Search over share of Ti replaced by Nb for a wanted lattice parameter a of TiC (rock salt)

At which share of Ti replaced by Nb does the lattice parameter a of TiC (rock salt) come to 4.42 Å, within 0.01 Å? Calculations with PBEsol, run in the unnamed code, are used to settle this. Calculations are limited to a fixed set of settings, namely 0, 25, 50, 75 and 100 %.

At 100 %, the starting point, the result is 4.45 Å.

With the starting setting at the edge of what is available and its result above the target, the search can only proceed in one direction. It moves to 75 %, where the calculation returns 4.42 Å. The value is close enough to the target, and the workflow ends the search at this point.